**Ga2InSbP2 (Imm2): matching a target volume per atom by adjusting the biaxial strain in the (010) plane**

Using VASP with r2SCAN, we search for the biaxial strain in the (010) plane at which Ga2InSbP2 (Imm2) has a volume per atom of 24.92 Å³, to within 0.03 Å³. Runs can be done at 0, +0.5, +1 and +1.5 %, but not at any setting in between or beyond.

Our starting point is 0 %, which gives 24.53 Å³.

The value we have is too low, and we know that stretching a crystal usually gives it more volume. That points us to +1 %. This run gives 24.90 Å³.

This result is close enough, so no further runs are needed.